## How the mean nearest-neighbour distance of Al2SbAs (P3m1) depends on share of As replaced by P: status of the search

This part concerns Al2SbAs (P3m1). Using r2SCAN calculations in the unnamed code, I search for the share of As replaced by P at which its mean nearest-neighbour distance is 2.4547 Å, give or take 0.0030 Å. I have set up calculations at 0, 33.3, 66.7 and 100 % only. Settings between these values are not possible.

My first calculation was at 66.7 %. The result is 2.4700 Å.

The value is too high so far. With only one point the direction is unknown, so next I calculated at 0 % and got 2.5217 Å.

Drawing a straight line through the last two results, I estimate the target at roughly 86 %. I ran the closest available setting, 100 %, and got 2.4559 Å.

This is within the tolerance, so I stopped the search after three runs.